This memo records a search for the biaxial strain in the (001) plane at which SiGeN2O (Cm) has a volume per atom of 13.514 Å³, within 0.050 Å³, using PBE in GPAW 26.7.0. Runs are available only at the following settings: -1.5, 0, +1.5 and +3 %.

A first calculation at 0 % returns 13.204 Å³. The current value is too low. Since stretching a crystal usually gives it more volume, the next run uses +1.5 %. It gives 13.545 Å³. This satisfies the tolerance, so no further runs are needed. Total: two runs.